A value of the biaxial strain in the (0001) plane is sought for which Al3Ga3SbAs5 (P3m1) has a strain normal to the plane of 0.5 %, within 0.1 %. The strain normal to the plane is calculated with PET-OMat-S using UPET. No settings other than -2, -1, +1 and +2 % are available for runs.

Starting at +2 %, the calculation yields -0.9 %.

So far the value is too low. It is known that a crystal that is stretched in a plane usually gets thinner across it, and the search is therefore moved to +1 %, where -0.4 % results.

On a straight line through the last two results the target lies near -0.8 %. This is approximated by -1 %, which gives 0.5 %.

The result agrees with the target, 0.5 %, to within the tolerance. The search is therefore stopped.